Calculations with r2SCAN+rVV10 in VASP are used to find the biaxial strain in the (001) plane at which the effective hole mass of Ge3SnTeSe3 (Pm) matches 0.349 mₑ, with a tolerance of 0.009 mₑ. Runs were possible at -1.2, 0, +1.2 and +2.4 % only, and the discussion below is confined to these settings.

Beginning at +2.4 %, the first run returns 0.523 mₑ.

An extreme setting was chosen for the first run, and the result exceeds the target. Consequently the search is confined to one side of the range. The next run, at +1.2 %, returns 0.440 mₑ.

Drawing a straight line through the two most recent results, the target would be met at approximately -0.1 %. The calculation is therefore made at 0 %, the nearest available setting, and gives 0.384 mₑ.

Linear estimation from the two latest runs suggests a setting of about -0.8 %. The nearest available choice, -1.2 %, is calculated next and yields 0.348 mₑ.

This lies within the tolerance, and the search therefore ends after four runs.